We look for the pressure at which NaCl (rock salt) has a Grüneisen parameter of 1.59, within 0.02, using PBEsol calculations in Quantum ESPRESSO 7.5. Calculations are available only at the following settings: 0, 2, 4 and 6 GPa.

We start at 0 GPa and obtain 1.64. Starting at an extreme setting gave a value above the target. The remaining candidates therefore all lie on one side, and 2 GPa is tried next. The result is 1.53. No available setting reaches the tolerance. The results for 0 GPa and 2 GPa, which are neighbours, lie on either side of the target of 1.59. Choosing the closer one gives 0 GPa with 1.64. On a straight line between them the target lies at about 0.9 GPa.